# Mean nearest-neighbour distance of AlGaSeS (P3m1) as a function of biaxial strain in the (0001) plane

For AlGaSeS (P3m1), we look for the biaxial strain in the (0001) plane at which the mean nearest-neighbour distance equals 2.400 Å within a tolerance of 0.002 Å. The answer is found by running r2SCAN+D3(BJ) calculations in GPAW 26.7.0 at several settings. The settings available for runs are -1.2, 0, +1.2 and +2.4 %, and each run uses exactly one of them.

A first calculation at 0 % returns 2.388 Å.

The result up to here was too low. Given that stretching a crystal usually moves its atoms apart, the appropriate next setting was +1.2 %, and it gave 2.399 Å.

That result lies close enough to the target of 2.400 Å, and no further runs were needed.